Elastic constant C44 search among crystals of four elements

Search among 10 crystals of four elements for an elastic constant C44 of 11.93 GPa (tolerance 2.00 GPa). Each candidate run separately, PBEsol in VASP. Earlier calculations give the following mean nearest-neighbour distance for the candidates.

```
candidate    structure  mean nearest-neighbour distance (Å)
AlInCu2O4         R-3m                                1.893
MgHfB2O6           R-3                                1.527
Rb2KAu3Sb2        R-3m                                3.047
MgCdC2O6           R-3                                1.474
RbAu3PBr          P3m1                                2.562
BeCd2Te2Se        P3m1                                2.572
GaIn2As2N         P3m1                                2.291
Y2ScGaN4           R3m                                2.286
ZnCd2SeS2         P3m1                                2.445
Cs2Mg2I3Br3      P-6m2                                2.995
```

For crystals of four elements, earlier results give a trend: where the mean nearest-neighbour distance is larger, the elastic constant C44 is mostly lower. The choice of candidates follows this.

Began with MgHfB2O6, which gives 69.20 GPa.

Above target. The next candidate, RbAu3PBr, has a larger mean nearest-neighbour distance of 2.562 Å and returns 9.27 GPa.

Below target, so smaller mean nearest-neighbour distance next: GaIn2As2N, mean nearest-neighbour distance 2.291 Å, gives 25.65 GPa.

Too high, so the search moves to a larger mean nearest-neighbour distance. ZnCd2SeS2, with 2.445 Å, gives 16.97 GPa.

End of search, no crystal found. Bounds on mean nearest-neighbour distance implied by the results and the guiding rule: 2.445 Å to 2.562 Å. No untried candidate lies inside these bounds. Closest: RbAu3PBr (9.27 GPa).